The goal is a lattice parameter c of 5.4750 Å, within 0.0090 Å, for InAlN2 (P3m1), and the setting we vary is the share of In replaced by Sc. All runs use PET-OMat-S in UPET. The calculations can only be carried out at 0, 33.3, 66.7 and 100 %, so the answer has to come from among these settings.

At 100 %, the first calculation yields 5.2014 Å.

The first run used the setting at the very end of the range, and its result came out too low. That leaves only the settings on one side of it, so the next run used 33.3 %, which gave 5.4756 Å.

The result is within the tolerance, which completes the search after two runs.